### Finding the right biaxial strain in the (0001) plane for a target mean nearest-neighbour distance of Sr2BBrN2 (R-3m)

For Sr2BBrN2 (R-3m), which biaxial strain in the (0001) plane brings the mean nearest-neighbour distance to 2.0506 Å, give or take 0.0010 Å? We find out by running revPBE+D3(BJ) in SIESTA. In this set of calculations, runs are possible at -3, -2, -1 and 0 % and nowhere in between.

We start at 0 % and get 2.0578 Å. So far the result is too high. We know that stretching a crystal usually moves its atoms apart. That points us to -2 %, and this run gives 2.0443 Å. From a linear estimate, the target should lie near -1.1 %. The closest setting available is -1 %, giving 2.0510 Å. That meets the target, so we stop after three runs.